Finding the share of Sc replaced by Al at which Y2Sc3InN6 (C2/m) reaches a target lattice parameter c

Calculations with PBEsol in VASP were used to determine the share of Sc replaced by Al at which Y2Sc3InN6 (C2/m) attains a lattice parameter c of 5.5601 Å, within 0.0100 Å. Within this study, runs can be made at 0, 33.3, 66.7 and 100 % and at no other setting.

We started at 0 %, which gives 5.7022 Å. 33.3 % was tried next, because the first run, made at the end of the range of settings, gave a value that was too high and left candidates on one side only. It gave 5.6362 Å.

A straight line through the last two runs reaches the target at about 72 %. The nearest available setting, 66.7 %, gives 5.5592 Å. The result agrees with the target of 5.5601 Å within the tolerance, so the search stopped here.